### Screening films with (100) faces for a target work function

This memo covers a search through 12 films with (100) faces for a work function of 4.371 eV, with a tolerance of 0.070 eV. I run PBEsol calculations in the unnamed plane-wave code on one candidate at a time. Earlier calculations give the mean nearest-neighbour distance for each candidate, as follows.

| candidate | crystal structure | film | mean nearest-neighbour distance (Å) |
|---|---|---|---|
| ThOsSi3(100) | I4mm | 12.6 Å | 2.4975 |
| Al4CoNiRu2(100) | I4/mmm | 10.4 Å | 2.4753 |
| LaCeMg4Zn4(100) | – | 9 Å, Ce at the surface | 2.7108 |
| Fe2Ru5B14(100) | – | 10 Å, Fe at the surface | 1.8720 |
| Fe3Ni2Pt(100) | Pmma | 5.5 Å | 2.4573 |
| Ir2Ru5B14(100) | – | 10 Å, Ir at the surface | 1.8956 |
| Nb8Sn(100) | I4/mmm | 9.8 Å | 2.7189 |
| LaMg2Zn2(100) | – | 9 Å, La at the surface | 2.7165 |
| LaYMg4Zn4(100) | – | 9 Å, Y at the surface | 2.7022 |
| LaMg4ScZn4(100) | – | 9 Å, Sc at the surface | 2.6830 |
| Ta6Nb(100) | C2/m | 15.4 Å | 2.7723 |
| Li2InSbSe4(100) | I-4m2 | 13.9 Å | 2.6886 |

Earlier results for films with (100) faces show that those with a larger mean nearest-neighbour distance mostly have a smaller work function. This relation guides the choice among the candidates. The first candidate is Ir2Ru5B14(100), with a work function of 5.289 eV. Since the result is above the target, I picked a crystal with a larger mean nearest-neighbour distance: Fe3Ni2Pt(100), at 2.4573 Å. It gives 4.942 eV. The value lies above the target, which points to a larger mean nearest-neighbour distance. The next candidate is LaMg2Zn2(100), with 2.7165 Å, and it yields 3.379 eV. A linear estimate from the last two results points to a mean nearest-neighbour distance near 2.5520 Å. The closest remaining crystal is ThOsSi3(100), at 2.4975 Å, which gives 4.214 eV. A straight line through the last two points gives a target mean nearest-neighbour distance of roughly 2.4563 Å. Among those left, Al4CoNiRu2(100) is closest at 2.4753 Å, and its result is 4.874 eV. I am closing this search without a match after five runs. To reach 4.371 eV, the results and the search rule put the required mean nearest-neighbour distance between 2.4753 Å and 2.4975 Å, and I have no untried candidate in that interval. The nearest result came from ThOsSi3(100), with 4.214 eV.